### Effect of thickness of a film with (001) faces on the minimum direct gap of KF (rock salt)

Goal: find the thickness of a film with (001) faces at which KF (rock salt) has a minimum direct gap of 5.013 eV, within 0.008 eV. We use PBE calculations in VASP. The data set covers 5.4, 8.1, 10.8 and 13.5 Å and no other settings.

First run: at 13.5 Å, 5.159 eV. The first run used a setting at one end of the range. Its result was too high. Only settings on one side are left. The next run uses 10.8 Å and gives 5.139 eV.

Still short of the target. We continue in the same direction to 5.4 Å, which gives 5.008 eV. This is within the tolerance. The search ends here.

The runs are listed here in the order they were made.

| thickness (Å) | minimum direct gap (eV) |
|---|---|
| 13.5 | 5.159 |
| 10.8 | 5.139 |
| 5.4 | 5.008 |